# Selecting from films with (001) faces a crystal of given surface energy

The question here is which of 9 films with (001) faces has a surface energy of 1.30 J/m², within 0.04 J/m². The surface energy is calculated with PBE in Quantum ESPRESSO, for one candidate at a time. The mean nearest-neighbour distance of each candidate is already known from earlier calculations and is listed in the following table.

```
candidate,crystal structure,film,mean nearest-neighbour distance (Å)
PtSb2(001),Pa-3,13.1 Å,2.6637
HfTi4N5(001),I4/m,6.5 Å,2.0709
SiO2(001),rutile,4.0 Å,1.6642
In(001),bcc,9.5 Å,3.2353
YN(001),rock salt,7.4 Å,2.3735
LaSe(001),rock salt,15.3 Å,3.0016
Ni3Si2Ge(001),Pmmn,4.8 Å,2.3185
NiBi2(001),C2/m,21.8 Å,2.6853
CdAg2(001),Immm,9.0 Å,2.8861
```

Earlier results for films with (001) faces show that those with a larger mean nearest-neighbour distance mostly have a lower surface energy. This guides the choice among the candidates.

1. Taking NiBi2(001) as the first candidate, we obtain a surface energy of 0.24 J/m².
2. As the last result is too low, we move to HfTi4N5(001), whose mean nearest-neighbour distance is smaller at 2.0709 Å, and obtain 1.27 J/m².

With this value inside the tolerance, the crystal in question has been found.